Among 16 crystals of space group Cmm2, which one comes to a longitudinal speed of sound of 6.80 km/s, within 0.20 km/s? To find out, PET-MAD-S 1.6 calculations are run in UPET, one crystal at a time. We already have the mean atomic mass for all candidates, as listed here.

| candidate | mean atomic mass (u) |
|---|---|
| Al3GaSb2As2 | 68.0 |
| Ir2RuWO8 | 66.4 |
| HfSi3Ge2C2 | 54.0 |
| YScAg2S4 | 59.7 |
| TaCu3As2I2 | 96.9 |
| Si21GeSn2 | 37.5 |
| Ta2Si2Ge3C | 81.0 |
| Si21Ge2Sn | 35.6 |
| Cs4Au4I7Br5 | 130.4 |
| MgZn2CdSe2S2 | 61.2 |
| Si3Ge2PbC2 | 57.6 |
| GaIn3Sb2P2 | 90.0 |
| Nb2WMo | 116.4 |
| ZnCd3Te2S2 | 90.2 |
| ZnCd3Te2Se2 | 102.0 |
| NbWMo2 | 117.2 |

The choice is guided by a trend seen earlier for crystals of space group Cmm2. Those with a higher mean atomic mass mostly show a lower longitudinal speed of sound. First calculated: Si3Ge2PbC2, giving 5.31 km/s. Too low, so a lower mean atomic mass is wanted next. Si21Ge2Sn, with 35.6 u, gives 7.05 km/s. A linear estimate through the last two points gives a mean atomic mass of about 38.8 u. The remaining crystal closest to that is Si21GeSn2, at 37.5 u. It comes out at 6.81 km/s. So this crystal meets the target 6.80 km/s, and no further candidates need to be checked.